The aim is to find which of 13 crystals that contain zirconium has a mean nearest-neighbour distance of 2.809 Å, within 0.030 Å. The mean nearest-neighbour distance is calculated with PBEsol in GPAW 26.7.0, one candidate at a time. The mean atomic mass is already known for each candidate and is listed in the following table.

| candidate | mean atomic mass (u) |
|---|---|
| ZrV2SnH2 (Pmm2) | 52.31 |
| ZrTi2C3 (P-3m1) | 37.17 |
| Zr2SiGe3 (C2) | 71.40 |
| BaZrO3 (cubic perovskite) | 55.31 |
| ZrIr (CsCl type) | 141.72 |
| ScZrNi3Ru3 (P-4m2) | 76.93 |
| Zr3Ti3SiGe2 (P-62m) | 65.62 |
| ZrTiNb2O8 (Pmm2) | 37.74 |
| ZrHfSi2SeS (Imm2) | 72.82 |
| ZrNbSiC (R3m) | 56.06 |
| ScZrNi4Si4 (Cmmm) | 48.33 |
| Zr2HfPb3Se9 (P3m1) | 112.89 |
| Zr2HfSiO8 (C2/m) | 43.08 |

Among crystals that contain zirconium, a higher mean atomic mass has mostly gone together with a larger mean nearest-neighbour distance in earlier results, and the search uses this as a guide. For ZrV2SnH2, the first candidate, the result is 2.028 Å. To raise the value toward the target, we move to a higher mean atomic mass with ZrIr, whose mean atomic mass is 141.72 u. Its result is 2.827 Å. This crystal is therefore the one that was looked for, and the search ends here.